Using PBE in Quantum ESPRESSO, we search for the biaxial strain in the (111) plane at which the band gap of SnO2 (Pa-3) equals 0.294 eV within 0.020 eV. The settings you can choose from are -2, -1, 0, +1 and +2 %, and nothing in between can be run.

Starting at 0 %, we obtain 0.542 eV.

This value is above the target. With only one point, the direction is not yet clear, so we try +2 % next and get 0.294 eV.

That meets the target of 0.294 eV within the tolerance, and the search ends.